In this exercise we ask at which pressure the mean nearest-neighbour distance of SrIrPb2O6 (Fm-3m) reaches 2.1224 Å, within 0.0020 Å. We answer it with PBEsol calculations in GPAW 26.7.0. For this exercise, a calculation can be done at 0, 3, 6, 9 and 12 GPa, but not in between or beyond these values.

We start at 0 GPa. The result is 2.1477 Å.

So far the result is too high. Here it helps that pressure usually brings the atoms closer together. Following that, we move to 3 GPa, which gives 2.1348 Å.

From the last two results, a straight line suggests about 5.9 GPa. So we try 6 GPa, the nearest available setting. The result is 2.1234 Å.

This meets the target of 2.1224 Å within the tolerance, which took three runs in all.

Here is the complete list of runs, in the order in which they were done.

```
pressure (GPa)  mean nearest-neighbour distance (Å)
0                                            2.1477
3                                            2.1348
6                                            2.1234
```